### Selecting from films with (100) faces by net spin moment per atom

The question is which of 13 films with (100) faces has a net spin moment per atom of 1.194 μB to within 0.050 μB. The net spin moment per atom is obtained candidate by candidate from PBEsol calculations in the unnamed plane-wave code.

From earlier calculations, the density of states near the Fermi level of each candidate is already known, and the values are listed below.

| candidate | crystal structure | film | DOS within 0.2 eV of the Fermi level (states/eV per atom) |
|---|---|---|---|
| Co4Pd3(100) | C2/m | 5.2 Å | 1.25 |
| VNi4Si2Ge(100) | – | 9 Å, V at the surface | 0.71 |
| Mn2PtRuP2(100) | Pmn2_1 | 3.6 Å | 0.74 |
| Sr2CoCu2S2O2(100) | I4/mmm | 5.7 Å | 0.33 |
| YMnAl(100) | P4/nmm | 8.4 Å | 0.89 |
| ThCo2As2(100) | P4/nmm | 8.3 Å | 0.73 |
| CaRuO3(100) | Pnma | 11.1 Å | 0.65 |
| VWO4(100) | Cmmm | 13.2 Å | 0.41 |
| CoRuSiGe(100) | P2_1 | 13.9 Å | 0.55 |
| MnFe5(100) | C2/m | 10.2 Å | 1.16 |
| Th2CoN3(100) | Immm | 7.0 Å | 0.41 |
| V8Au(100) | I4/mmm | 8.9 Å | 1.10 |
| Mg3Fe3Br2F10(100) | – | 10 Å, Br at the surface | 0.58 |

Earlier results for films with (100) faces show that those with a higher density of states near the Fermi level mostly have a larger net spin moment per atom, and we use this to guide the choice of the next candidate.

We start with CaRuO3(100) and obtain a net spin moment per atom of 0.301 μB. The result is too low, so we pick V8Au(100), which has a higher density of states near the Fermi level of 1.10 states/eV per atom. Its calculation gives 0.331 μB. As this falls short, the next choice is Co4Pd3(100), whose density of states near the Fermi level of 1.25 states/eV per atom is higher, and its result is 1.223 μB. We have therefore found the crystal in question and can stop here.